**Films that contain magnesium with a target electron affinity: a computational search**

Among 8 films that contain magnesium, we seek one with an electron affinity of 2.90 eV within 0.07 eV. The electron affinity is calculated for one candidate at a time with PBEsol+D3(BJ) in GPAW 26.7.0. All calculations were performed on structures previously relaxed at the r2SCAN level.

Previously calculated values of the band gap are available for all candidates and are reported in the table that follows.

| candidate | crystal structure | film | band gap (eV) |
|---|---|---|---|
| MgZnSe2(10-10) | R-3m | 6.6 Å | 0.2 |
| NaMgF3(001) | Pnma | 8.0 Å | 5.9 |
| MgZnO2(001) | I4_1/amd | 10.6 Å | 1.4 |
| Mg2Zn4Te3S3(010) | Cm | 18.5 Å | 1.3 |
| MgBeSe2(11-20) | P3m1 | 5.8 Å | 2.8 |
| MgHg2Te2S(11-20) | P3m1 | 8.9 Å | 1.1 |
| MgHg2S3(11-20) | P3m1 | 8.2 Å | 1.3 |
| MgTe(110) | rock salt | 8.4 Å | 0.9 |

Within films that contain magnesium, a larger band gap has mostly been found together with a smaller electron affinity in previous results, and this observation informs which candidate is examined next. Calculation of the electron affinity of MgZnSe2(10-10), the first candidate, gives 4.75 eV. This result is too high, so a crystal with a larger band gap is chosen next: MgBeSe2(11-20), with a band gap of 2.8 eV. It gives 3.01 eV. With the result too high, NaMgF3(001) is selected for its larger band gap (5.9 eV). Its calculated value is 2.10 eV. The search thus closes without a result. Within the framework of the guiding rule, the results indicate that the wanted crystal should have a band gap from 2.8 eV to 5.9 eV, a range that contains none of the untried candidates. The closest result, obtained for MgBeSe2(11-20), was 3.01 eV.